Problem: at which biaxial strain in the (001) plane does the mean nearest-neighbour distance of LuAl2 (cubic Laves) reach 2.8989 Å, within 0.0006 Å? Calculations with PBE in Quantum ESPRESSO answer this. At settings other than -0.75, 0, +0.75 and +1.5 %, no runs are possible.

To begin, 0 % is tried, giving 2.8941 Å. The value so far is too low. Since stretching a crystal usually moves its atoms apart, the next setting is +1.5 %, which gives 2.9000 Å. Since the target falls between the values at 0 % and +1.5 %, +0.75 % is tried, giving 2.8969 Å. Conclusion: no setting meets the target. +0.75 % and +1.5 % are neighbours, and the target of 2.8989 Å falls between their results without either coming within the tolerance. Closest is +1.5 % at 2.9000 Å, and linear interpolation puts the target near +1.23 %.